Here the search is over 12 crystals that contain gallium for a minimum direct gap of 1.928 eV, allowing 0.200 eV. The calculations are done one at a time with MS2 in GPAW 26.7.0. For the structures themselves, a relaxation with PBEsol was done first, and these calculations start from it.

For each candidate, the known mean atomic mass is given in the following table.

```
candidate     structure  mean atomic mass (u)
GaP         zinc blende                  50.3
Ga3AsP2           I-4m2                  57.7
AlGaAsP          Pmc2_1                  50.7
GaAlAs2             R3m                  61.6
Al5Ga3N8             Cm                  28.5
GaAlP2             P3m1                  39.7
Li3Al2GaO6         C2/m                  20.0
GaInAsP              Cm                  72.6
Al2GaN3           I-4m2                  27.6
GaInCu2Se4          I-4                  78.4
AlGaIn2O6         P-6m2                  42.2
Lu2AlGaO6            R3                  54.3
```

Among crystals that contain gallium, the earlier results show a trend: a higher mean atomic mass mostly comes with a smaller minimum direct gap. This tells us where to look. Starting with Al2GaN3, the calculated minimum direct gap is 3.473 eV. That is too high, so the next candidate should have a higher mean atomic mass: AlGaIn2O6, with 42.2 u. It gives 2.377 eV. Drawing a straight line through the last two points, the target corresponds to a mean atomic mass near 48.2 u. The nearest remaining crystal is GaP (50.3 u), which gives 2.535 eV. Against the trend, GaP ends up further from the target. That means the mean atomic mass does not account for everything. Since the result is too high, I moved to a crystal with a higher mean atomic mass, namely Ga3AsP2 (57.7 u), which gives 1.807 eV. That is within tolerance, so this crystal is the answer to the search.